Finding the pressure at which Sr2ZrSnO6 (P4/mmm) reaches a target volume per atom

This section asks which pressure gives Sr2ZrSnO6 (P4/mmm) a volume per atom of 13.50 Å³, within 0.03 Å³, and answers it with rigid-ion Morse calculations in LAMMPS. Calculations can be done at 0, 3, 6 and 9 GPa and at no other setting.

At 9 GPa, the first run gives 13.31 Å³.

It is known that pressure lowers the volume per atom. With the current value too low, the search continues at 3 GPa, which yields 13.72 Å³.

A straight line through the two latest results crosses the target near 6.2 GPa. The closest available setting is 6 GPa, and it yields 13.50 Å³.

With this value the target of 13.50 Å³ is met, and no further run is needed.